The task is to find, among 13 crystals with the zinc-blende structure, a crystal whose transverse speed of sound is 1.23 km/s. A deviation of 0.10 km/s is allowed. The calculations use PET-MAD-S 1.6 in UPET 0.3.1, one crystal after another.

From earlier calculations, each candidate has a known mean nearest-neighbour distance. The table gives them.

```
candidate  mean nearest-neighbour distance (Å)
CdSe                                    2.6565
CuTe                                    2.5297
CuBr                                    2.4455
InN                                     2.1636
SiC                                     1.8872
YN                                      2.2796
CuI                                     2.6029
AlP                                     2.3711
CuSe                                    2.3524
YP                                      2.7226
CuS                                     2.2368
AgS                                     2.4454
SiSn                                    2.6106
```

To choose, we look at earlier results for crystals with the zinc-blende structure. There, a lower transverse speed of sound mostly goes with a larger mean nearest-neighbour distance.

1. We start with SiC. The result is 7.32 km/s.
2. The value is above the target. The next candidate should have a larger mean nearest-neighbour distance. We take YP, whose mean nearest-neighbour distance is 2.7226 Å. The result is 1.27 km/s.

This is the crystal sought. We found it after two runs.